Selecting one of the crystals that contain boron by its mean nearest-neighbour distance

With RPBE in Quantum ESPRESSO, 9 crystals that contain boron are calculated one at a time until a mean nearest-neighbour distance within 0.01 Å of 1.57 Å is found. Below is the known mean atomic mass of every candidate.

```
candidate  structure  mean atomic mass (u)
FeB4            Pnnm                  19.8
B4PN3          P-43m                  14.5
AlInB2N4        P3m1                  27.4
Al2InBN4       P-42m                  29.5
AlBN2           P3m1                  16.5
AlBN2          P-4m2                  16.5
B2PN             R3m                  16.7
NiB        NiAs type                  34.8
BN          wurtzite                  12.4
```

For crystals that contain boron, previous results show that the mean nearest-neighbour distance is mostly larger where the mean atomic mass is higher. The next candidate is chosen with this in mind.

1. The first candidate is AlInB2N4, and its mean nearest-neighbour distance comes out at 1.69 Å.
2. The result exceeds the target. The next candidate therefore has a lower mean atomic mass: FeB4 (19.8 u), which gives 1.77 Å.
3. The outcome for FeB4 runs counter to the expected tendency. Clearly more than the mean atomic mass matters here. The search is continued. Since the value lies above the target, BN is chosen for its lower mean atomic mass of 12.4 u. Its result is 1.57 Å.

This crystal is therefore the one sought, and no further candidates are examined.